We want the pressure at which Cs2TiCl6 (Fm-3m) has a band gap of 2.18 eV, with a tolerance of 0.01 eV. Each run is a PBEsol calculation in VASP. Runs can be done at 0, 1.5, 3, 4.5 and 6 GPa, and at no other setting.

At 0 GPa, the first run gives 2.23 eV. The result of the first run, made at the edge of the range of settings, was above the target. This leaves settings on one side only. Of these, 3 GPa is run next, with the result 2.14 eV. A straight line through the last two runs reaches the target at about 1.7 GPa. The nearest available setting is 1.5 GPa, and it gives 2.18 eV. No further runs are needed, because this value is within the tolerance. In total, the search took three runs.